## Which biaxial strain in the (001) plane gives HfTiO4 (Cmmm) the density we want?

At which biaxial strain in the (001) plane does the density of HfTiO4 (Cmmm) reach 7.09 g/cm³, within 0.01 g/cm³? We answer this with PBEsol calculations in GPAW. The available runs cover -1.6, -0.8, 0, +0.8 and +1.6 %, and no other settings.

We start at 0 % and get 7.01 g/cm³. The current value is too low. We know that stretching a crystal usually lowers its density. That points to -0.8 % as the next setting, and it gives 7.09 g/cm³. The result is within the tolerance, and the search is finished after two runs.